# Matching a desired band gap within crystals with the antifluorite structure

Among 11 crystals with the antifluorite structure, we look for one with a band gap of 1.0 eV within 0.1 eV. The band gap is calculated for one candidate at a time with WC in SIESTA 5.4.2.

The mean atomic mass of each candidate is already known and is listed below.

```
candidate  mean atomic mass (u)
Ga2Pt                    111.51
Li2Te                     47.16
Na2S                      26.01
Li2S                      15.31
Zn2Au                    109.24
Na2O                      20.66
Ca2Pb                     95.79
Ti2Co                     51.56
Na2Te                     57.86
Ti2Ni                     51.48
Na2Se                     41.65
```

Earlier results for crystals with the antifluorite structure show that those with a higher mean atomic mass mostly have a smaller band gap. This guides the choice among the candidates.

1. For Na2O, the first candidate, the band gap is 1.9 eV.
2. The value lies above the target. The next choice is Na2Se, with a higher mean atomic mass of 41.65 u. It gives 2.1 eV.
3. The value for Na2Se went the wrong way. This shows that the mean atomic mass is not the only factor. Since the value is too high, Na2Te is taken next for its higher mean atomic mass of 57.86 u. The result is 2.1 eV.
4. This result is too high, so the next candidate should have a higher mean atomic mass. It is Ca2Pb, with a mean atomic mass of 95.79 u, and gives 1.0 eV.

This crystal is the one that was sought. Its value matches the target of 1.0 eV within the tolerance.